## Finding the biaxial strain in the (001) plane that gives Si (diamond) the Poisson's ratio we want

This example shows how to search for the biaxial strain in the (001) plane that brings the Poisson's ratio of Si (diamond) to 0.2556, within 0.0010. Each run is a PBEsol calculation in Quantum ESPRESSO. Runs are possible at -2.4, -1.6, -0.8 and 0 %, and at no other settings in between or beyond these.

The first run, at 0 %, gives 0.2307. As the first run was made at an end of the range and fell short, there is just one direction left to explore. Trying −1.6 % gives 0.2470.

A straight line through the last two runs reaches the target at about −2.44 %. The nearest setting available is −2.4 %, which gives 0.2555. That is close enough to the target of 0.2556, and we can stop.

The runs discussed above are collected in the table below, in the order in which they were carried out.

```
strain (%)  Poisson's ratio
0                    0.2307
−1.6                 0.2470
−2.4                 0.2555
```